## Adjusting the mean nearest-neighbour distance of In2CuAg5 (Pmm2) by varying the shear strain between [100] and [001]

Which shear strain between [100] and [001] brings the mean nearest-neighbour distance of In2CuAg5 (Pmm2) to 2.86 Å, within 0.01 Å, was established by successive SevenNet-0 calculations with SevenNet. Calculations are available only at 0, +1.8, +3.6 and +5.4 %, so the search is confined to these settings.

The first calculation, at +1.8 %, gives 2.89 Å. To learn how the value responds, a second run at +3.6 % follows the first, too high, result. It gives 2.88 Å. A further step in the same direction, to +5.4 %, yields 2.86 Å. This lies within the tolerance, and the search ended there.